### Finding the biaxial strain in its plane that gives MoS2 (single layer) the wanted mean nearest-neighbour distance

We look for the biaxial strain in its plane at which MoS2 (single layer) has a mean nearest-neighbour distance of 2.4053 Å, within 0.0010 Å, and run PBE calculations in CP2K 2026.2 to find it. We can run the calculations only at -1.6, -0.8, 0, +0.8 and +1.6 %.

The first run, at 0 %, gives 2.4158 Å. With the value too high, we turn to -0.8 %, because stretching a crystal usually moves its atoms apart. This run gives 2.4101 Å.

From the last two runs, a linear estimate gives about -1.47 %. The nearest setting we can use is -1.6 %, and it gives 2.4046 Å. That is close enough to the target of 2.4053 Å, and the search ends.